To find which of 10 crystals that contain scandium came to a formation energy of -0.41 eV/atom, within 0.10 eV/atom, candidates were calculated singly in VASP with LDA.

The following table lists the volume per atom of every candidate, as obtained in earlier calculations.

```
candidate,volume per atom (Å³)
La3ScO6 (P3m1),14.351
LaScTa2O8 (C2),11.929
Sc2AlGaO6 (Cm),10.170
La3Sc (P6_3/mmc),30.182
ScNbCo2Sn2 (R3m),17.407
LuSc2AlO6 (R3),10.774
ScSb3Te5Se (Pm),29.398
Y2ScGaN4 (R-3m),11.984
ScGaN2 (R-3m),10.046
Y3Sc5N8 (Cmm2),12.094
```

Earlier results for crystals that contain scandium showed that those with a larger volume per atom mostly had a higher formation energy, and this guided the choice of candidates. The calculation for ScGaN2, the starting candidate, gave -1.31 eV/atom. To raise the value, La3ScO6 was calculated next, its volume per atom being 14.351 Å³ and thus larger. The result was -3.73 eV/atom. Against expectation, La3ScO6 moved the result away from the target, showing that the volume per atom did not settle the matter. A candidate with a larger volume per atom was needed because the result was too low. La3Sc, with 30.182 Å³, gave 0.06 eV/atom. The straight line through the last two points reached the target at a volume per atom near 28.219 Å³. The next candidate was therefore ScSb3Te5Se, whose volume per atom is 29.398 Å³. It gave -0.43 eV/atom. With this result the crystal sought was found, and no further candidates were calculated.